The aim is to find the biaxial strain in the (001) plane that brings the in-plane stress of HgO (Pnma) to 1.78 GPa within 0.20 GPa, using rVV10 calculations performed in the unnamed plane-wave code. The available runs are restricted to the settings -2, -1, +1 and +2 %.

The initial run is made at +1 % and gives 0.82 GPa.

As the current value is too low and more stretching needs more tensile stress, the search moves to +2 %. The result there is 1.64 GPa. The value is within the tolerance of the target, so the search stops here, after two runs in total.